Choosing among crystals of three elements to match a set band gap

The aim is to find a crystal among 10 crystals of three elements whose band gap is 3.727 eV, accurate to 0.100 eV. Candidates are run one at a time with HSE06@PBE in GPAW 26.7.0. The geometries used here come from an earlier relaxation with PBE.

Below, each candidate is listed with its known mean atomic mass.

| candidate | structure | mean atomic mass (u) |
|---|---|---|
| Ag2CO3 | P-1 | 45.96 |
| CsNbO3 | cubic perovskite | 54.76 |
| In2SiO5 | Pnma | 42.21 |
| MgSnO2 | P2_1/m | 43.75 |
| Hf3Ge3N8 | R3 | 61.82 |
| BiNO4 | I4_1/amd | 47.83 |
| SiCO4 | Cc | 17.35 |
| MgCd3Se4 | Amm2 | 84.68 |
| AlB4Sb5 | Imm2 | 67.90 |
| Na3IO | Pm-3m | 42.37 |

Previous results for crystals of three elements point to a trend: a higher mean atomic mass mostly comes with a smaller band gap. The search follows this trend.

Starting with MgSnO2, the result is 2.809 eV.

The result is too low. Choosing a lower mean atomic mass, we take In2SiO5, whose mean atomic mass is 42.21 u, and get 3.784 eV.

That makes this the crystal we were after, and the search is complete.